Sought is the biaxial strain in the (0001) plane that brings the strain normal to the plane of BN (P6_3/mmc) to 0.321 %, to within 0.030 %, as calculated with rev-vdW-DF2 in VASP 6.6.1. Runs can be done only at -2, -1, +1 and +2 %.

At -1 %, the first run gives -0.159 %. The result lies below the target. To find the direction, a second run is made at +1 %: 0.168 %. Drawing a straight line through the last two results puts the target at about +1.9 %, so +2 % is run next and gives 0.324 %. Here the result meets the target of 0.321 % within the tolerance, and the search is finished.

For reference, here are all the runs in the sequence in which they were made.

```
strain (%)  normal strain (%)
-1                     -0.159
1                       0.168
2                       0.324
```